PET-OMAD-S calculations in UPET are run one candidate at a time to find which of 8 crystals that contain niobium has a formation energy of -0.559 eV/atom, within 0.040 eV/atom. The table below lists the mean nearest-neighbour distance of each candidate, taken from earlier calculations.

```
candidate	structure	mean nearest-neighbour distance (Å)
Ti3NbSi4	Pmmm	2.5856
NbW3	P4/mmm	2.7551
TaNb3V2C6	C2/m	2.1253
NbAu7	Im-3m	2.8112
LiNb	Pmma	2.6287
Ta2Nb2VN5	P-6m2	2.1764
Ta2NbCN2	Pm	2.0888
NbWMo6	Pmmm	2.7189
```

Guiding the choice here is a trend from earlier results for crystals that contain niobium, in which a larger mean nearest-neighbour distance mostly comes with a higher formation energy.

The search begins with Ta2NbCN2, which gives -0.961 eV/atom. Too low. Next comes TaNb3V2C6, whose mean nearest-neighbour distance is larger at 2.1253 Å, and it gives -0.566 eV/atom. With the target of -0.559 eV/atom met within the tolerance, this crystal is the one that was looked for.